## Adjusting biaxial strain in its plane to reach a target mean nearest-neighbour distance in MoTe2 (single layer)

We want the biaxial strain in its plane at which MoTe2 (single layer) has a mean nearest-neighbour distance of 2.7311 Å, with a tolerance of 0.0010 Å. Each run is an r2SCAN calculation in GPAW 26.7.0. Only the following settings can be used in a run: 0, +1.2, +2.4 and +3.6 %.

The first setting tried is 0 %, which gives 2.7216 Å.

The next run uses +1.2 % and gives 2.7307 Å. This choice follows from two facts: the value so far is too low, and stretching a crystal usually moves its atoms apart. The result meets the target of 2.7311 Å within the tolerance. The search stops here.